The strain along [100] under uniaxial stress at which Si7Ge3 (Cm) reaches a given band gap

The task is to find the strain along [100] under uniaxial stress at which Si7Ge3 (Cm) has a band gap of 0.310 eV, within 0.003 eV. The runs use GFN1-xTB in tblite. The set of possible settings is fixed. It consists of -1.2, 0, +1.2 and +2.4 %.

At 0 %, the first run gives 0.295 eV.

This is too low. One run does not show the direction. A second run at +1.2 % gives 0.304 eV.

From the last two runs, a straight line puts the target at about +2.0 %. At +2.4 % the value is 0.312 eV.

The result is close enough to the target 0.310 eV. No further run is needed.